Our aim is a crystal with a Young's modulus of 49 GPa, within 5 GPa, among 10 crystals that contain silicon. We calculate candidates one after the other with PET-OMAD-S in UPET. The candidates and their volumes per atom, known from earlier calculations, appear in the table.

```
candidate,volume per atom (Å³)
Zr5HfTi4Si6 (Amm2),17.02
ScSi (Cmcm),17.62
W2SiC (P4/mmm),12.91
SiS2 (P3_221),20.97
SiSn3 (P-4m2),30.65
SiGe3Sn2 (Imm2),26.01
PdPtSi2 (Pmc2_1),14.71
YSi2 (P6/mmm),18.60
Si5Ge4Sn (R3m),22.34
Cd2SiSnAs4 (Ama2),25.94
```

The search relies on earlier results for crystals that contain silicon, in which a larger volume per atom mostly comes with a lower Young's modulus. For Cd2SiSnAs4, the first candidate, we get 62 GPa. To bring the value down, we take SiGe3Sn2, a crystal with a larger volume per atom of 26.01 Å³. The result is 74 GPa. The result for SiGe3Sn2 moves away from the target, against the rule of thumb, so volume per atom does not decide everything. We continue the search. We are above the target and move to a larger volume per atom: SiSn3, at 30.65 Å³, yields 54 GPa. This is the crystal in question, and the search ends after three runs.